Using PBE in VASP, we search for the biaxial strain in the (0001) plane that gives Ti4Al2CN (P-3m1) a volume per atom of 13.756 Å³, within a tolerance of 0.020 Å³. In this set of calculations, runs are possible at 0, +0.75, +1.5 and +2.25 % and nowhere in between.

The first run, at 0 %, gives 13.617 Å³.

We are too low at the moment. Recall that stretching a crystal usually gives it more volume. Following that, we try +0.75 % next, which gives 13.757 Å³.

With 13.757 Å³ at +0.75 %, we have reached the target of 13.756 Å³ after two runs.